This page records a search among 14 crystals of the WC type for an elastic constant C44 of 50 GPa (tolerance 5 GPa). Calculations were done one by one with MACE-MPA-0 in MACE.

The table below gives the formation energy of each candidate, taken from earlier calculations.

```
candidate  formation energy (eV/atom)
NbC                             −0.20
TmSc                             0.03
NbN                             −1.09
TaN                             −1.10
TaCu                             0.28
NbP                             −1.01
NiPd                             0.09
WN                              −0.26
CoCu                             0.15
CoAg                             0.45
AgMo                             0.55
CaEu                             0.00
CuRh                             0.07
MoP                             −0.67
```

Earlier results for crystals of the WC type show that those with a higher formation energy mostly have a lower elastic constant C44. I used this to guide the choice. First candidate: MoP, with 154 GPa. To bring the value down I chose TaCu, with a higher formation energy (0.28 eV/atom). It gives 23 GPa. Since the result is below the target, I picked TmSc, with a lower formation energy of 0.03 eV/atom. Its result is 30 GPa. That is too low, so next is a crystal with a lower formation energy: NbC, with −0.20 eV/atom. It gives 49 GPa. This crystal fits the target within the tolerance, and I stopped the search after four runs.